Al4Sb2AsP (Pmm2): finding the right pressure for a target volume per atom

This search looks for the pressure that brings the volume per atom of Al4Sb2AsP (Pmm2) to 24.590 Å³ (tolerance 0.100 Å³). Calculations use LDA in GPAW. The available settings are limited to 0, 2, 4 and 8 GPa, and the answer must be sought among these.

Run 1 at 2 GPa gives 23.915 Å³.

With the value too low and knowing that pressure lowers the volume per atom, we step over to 0 GPa. That run gives 24.587 Å³.

That is within the tolerance, so the search stops here after two runs.